Searching crystals of three elements for a given density

The goal is to find, among 12 crystals of three elements, a crystal whose density is 7.3 g/cm³ to within 0.2 g/cm³. The density was computed with SevenNet-l3i5 in SevenNet, candidate by candidate.

Known mean atomic mass for all candidates:

```
candidate                 mean atomic mass (u)
Al3Co4Si (R3)                            43.10
TiNbO4 (Cmmm)                            34.13
Hf2MnCo (Heusler)                       117.71
LiHF2 (R-3m)                             11.49
Al4CuRh (P4/mmm)                         45.73
ScGaO3 (R-3)                             32.54
Nb4AlN3 (P6_3/mmc)                       55.08
Si2PbN4 (Cc)                             45.63
TiAl6W (P4/mmm)                          49.20
Bi2TeC (Cm)                             139.39
Nd2NiO4 (I4/mmm)                         58.74
KSnF3 (cubic perovskite)                 42.96
```

The earlier results for crystals of three elements point to a trend: a higher mean atomic mass mostly goes along with a higher density. That's what guides the choice here.

1. The first candidate is ScGaO3, and its density comes out at 4.9 g/cm³.
2. Too low means going to a higher mean atomic mass. For Nd2NiO4 (mean atomic mass 58.74 u) the result is 7.4 g/cm³.

This crystal fits 7.3 g/cm³, which means the search is over after two runs.